# Finding the share of Mg replaced by Ca that gives MgSe (rock salt) a chosen Debye temperature

We seek the share of Mg replaced by Ca at which MgSe (rock salt) has a Debye temperature of 365.6 K, to within 3.0 K. The answer comes from r2SCAN calculations run in VASP. Calculations are available only at 0, 25, 50, 75 and 100 %.

The search begins at 75 %, which yields 351.5 K.

The value so far falls short of the target. To find the direction, a second run is made at 50 %, which gives 363.9 K. This meets the target of 365.6 K within the tolerance. Two runs were needed in total.